The question: at which biaxial strain in the (0001) plane does the in-plane stress of HfSiC2 (R3m) reach -3.996 GPa, within 0.700 GPa? We answer it with PET-MAD-S 1.6+D3(BJ) calculations in UPET. The available settings are -2, -1, +1 and +2 %. No other values can be run.

First run: +1 %. Result: 2.897 GPa. The value so far is too high. Since more stretching needs more tensile stress, the next setting is -1 %. It gives -3.656 GPa. The result lies within the tolerance, so the search is over.